The aim was a strain normal to the plane of 0.7 % for Ba2HfO4 (I4/mmm), to within 0.1 %, by adjusting the biaxial strain in the (110) plane. The calculations used PBEsol in VASP 6.6.1. The available settings are limited to -1, -0.5, +0.5 and +1 %, so the answer has to be taken from among these.

At +0.5 %, the calculation gives -0.4 %. At this point the result is too low. It is known that a crystal that is stretched in a plane usually gets thinner across it, so the search moves to -1 %. This gives 0.7 %. This lies within the tolerance, so the search ends here.